The search covers 10 crystals that contain germanium, looking for a band gap of 4.1 eV give or take 0.1 eV. Each candidate is calculated in turn, with r2SCAN in the unnamed plane-wave code. The table lists the formation energy for each candidate, taken from earlier calculations.

| candidate | formation energy (eV/atom) |
|---|---|
| Si3GeSn2C4 (R3m) | 0.43 |
| VW2Si4Ge2 (Cm) | -0.19 |
| Zn8SiGe2Sn (I4/mmm) | 0.11 |
| GePb3O4 (I4mm) | -1.21 |
| Zn2SiGeAs4 (I-4) | -0.26 |
| Mg2GeSnAsP3 (P1) | -0.40 |
| SrCaGe2O6 (P4/mmm) | -2.43 |
| ZrGe2O6 (P-31m) | -2.44 |
| NiPdGe2 (Pmn2_1) | -0.30 |
| ZrNiSi2Ge2 (C2) | -0.01 |

Earlier results suggest a rule for crystals that contain germanium. Those with a higher formation energy mostly show a smaller band gap, and the next candidate is picked accordingly.

First candidate: VW2Si4Ge2. It gives 0.0 eV. Below the target, so the search moves to a lower formation energy. SrCaGe2O6, with -2.43 eV/atom, gives 1.3 eV. The result falls short. Choosing a lower formation energy leads to ZrGe2O6 (-2.44 eV/atom), which gives 4.1 eV. This crystal is the one sought. The search is complete after three runs.